The lattice parameter a of Si (diamond) should come to 5.4152 Å, within 0.0020 Å. Calculations in VASP with AM05 show at which share of Si replaced by P this happens. Runs are possible only at 0, 1.85, 3.12 and 6.25 %.

A run at 6.25 % opens the search with 5.4093 Å. The opening run takes an extreme setting. Its value comes out too low, so only the settings on one side stay in play. Next is 1.85 %, which gives 5.4285 Å. The target falls between the values at 1.85 % and 6.25 %. A run at 3.12 %, which lies between them, gives 5.4197 Å. 3.12 % and 6.25 % sit next to each other in the list of settings. Their results enclose 5.4152 Å, but each misses it by more than the tolerance. The search stops here with 3.12 % as the closest, at 5.4197 Å. A straight line between the two points crosses the target near 4.5 %.

All runs described above appear here in the order of their execution.

```
share replaced (%)   a (Å)
6.25                5.4093
1.85                5.4285
3.12                5.4197
```